**Determination of the pressure at which ScN (rock salt) attains a target lattice parameter a**

It was to be determined at which pressure the lattice parameter a of ScN (rock salt) comes to 4.4618 Å within 0.0020 Å. Calculations were performed with VASP at the PBEsol level. Calculations can be performed only at the following settings: 0, 1.5, 3 and 6 GPa.

The first run, at 0 GPa, gave 4.4726 Å.

A value that is too high has been obtained up to this point. Since pressure usually shortens the lattice parameters, the setting 1.5 GPa is selected next, and the result is 4.4623 Å.

The tolerance is met, and the search is concluded with two runs in total.